# Tuning the volume per atom of BaAl2SnO6 (R32) by pressure

At which pressure does BaAl2SnO6 (R32) have a volume per atom of 11.287 Å³, within 0.020 Å³? This is determined with MACE-MPA-0 calculations in MACE 0.3.16. The available settings are limited to 0, 1.5, 3, 4.5 and 6 GPa. No other values can be run.

The first run, at 0 GPa, gives 11.625 Å³. Pressure lowers the volume per atom. As the value is too high, 3 GPa is the next setting to try. It gives 11.384 Å³. A straight line through the last two runs reaches the target near 4.2 GPa. The nearest available setting, 4.5 GPa, gives 11.274 Å³. The target is met within the tolerance, which ends the search.